## Screening crystals of four elements for a wanted formation energy

This search goes through 12 crystals of four elements to find one with a formation energy of -0.6760 eV/atom, within 0.0600 eV/atom. The formation energy is calculated for one candidate at a time, using PBE+D3(BJ) in VASP. Earlier calculations give the volume per atom for each candidate:

| candidate | structure | volume per atom (Å³) |
|---|---|---|
| Zr2Pt2Se7S | P3m1 | 22.012 |
| Zr4Hf3SnS16 | C2/m | 21.863 |
| LuCuH2F2 | R3m | 13.037 |
| GaB3PN3 | Cm | 11.415 |
| Nb2Te2SeS | P3m1 | 22.791 |
| Hf2W2SeS7 | Pm | 19.438 |
| V2WMoS8 | Pmm2 | 16.829 |
| Cd2SbPTe6 | Cm | 29.438 |
| TiSn3Se5S3 | Pm | 23.468 |
| Re2W2TeSe7 | P3m1 | 20.346 |
| GePbAsP | R3m | 28.762 |
| AlPd3Bi2Br2 | I-4m2 | 22.846 |

Earlier results for crystals of four elements show that those with a larger volume per atom mostly have a higher formation energy. We use that to pick the next candidate. The first candidate, Zr4Hf3SnS16, gives -1.5083 eV/atom. Since that falls short, we go for a larger volume per atom. GePbAsP, with a volume per atom of 28.762 Å³, gives 0.1284 eV/atom. Drawing a straight line through the last two points, the target should be near a volume per atom of 25.371 Å³. We take TiSn3Se5S3 (23.468 Å³), the nearest one left, and get -0.5812 eV/atom. A straight line through the last two results puts the target at a volume per atom of about 22.761 Å³. Of the candidates left, Nb2Te2SeS comes nearest (22.791 Å³), and it gives -0.7053 eV/atom. The result falls inside the tolerance, so this crystal is the one we were after.